We search 12 films that contain indium for one whose work function equals 4.21 eV within 0.04 eV. Each candidate requires a calculation with PBE, carried out in VASP.

The mean nearest-neighbour distance of each candidate is known from earlier calculations and is listed in the following table.

```
candidate,crystal structure,film,mean nearest-neighbour distance (Å)
Al4In2Ni3(001),–,"12 Å, In at the surface",2.596
In7Pb2(111),–,"10 Å, Pb at the surface",3.150
In2Cd3Ag3(111),–,"10 Å, Cd at the surface",2.986
Al5In(010),C2/m,13.6 Å,2.873
Al2In3Ag5(100),–,"12 Å, Al at the surface",2.867
InBi(100),P4/nmm,7.4 Å,3.252
MgIn(110),P4/mmm,14.0 Å,3.189
InAs(010),rock salt,6.1 Å,2.821
In2Au(100),P4/nmm,5.3 Å,2.961
InBP2(11-20),P3m1,5.5 Å,2.096
InPbTe2(11-20),R-3m,4.5 Å,3.015
SrIn2Pt(001),Cmcm,8.0 Å,2.860
```

Since earlier results for films that contain indium show that a larger mean nearest-neighbour distance mostly comes with a smaller work function, the candidates are chosen with this in mind.

The calculation for InBP2(11-20), the first candidate, yields 4.93 eV.

Since the value lies above the target, InAs(010) follows, with its larger mean nearest-neighbour distance of 2.821 Å. It yields 4.55 eV.

The result exceeds the target. The next candidate therefore has a larger mean nearest-neighbour distance: In7Pb2(111) (3.150 Å), which gives 3.60 eV.

A straight line through the last two results puts the target at a mean nearest-neighbour distance of about 2.939 Å. Of the remaining candidates, In2Au(100) comes nearest (2.961 Å), and it gives 4.04 eV.

According to a straight line through the last two points, the target lies at a mean nearest-neighbour distance of about 2.888 Å. The remaining candidate closest to this is Al5In(010) (2.873 Å), giving 4.26 eV.

In total, five runs were carried out. Their results, like the rule used to choose candidates, indicate that the wanted crystal should have a mean nearest-neighbour distance between 2.873 Å and 2.961 Å. Since no untried candidate lies within these bounds, the search stops at this point. The nearest value obtained was 4.26 eV, for Al5In(010).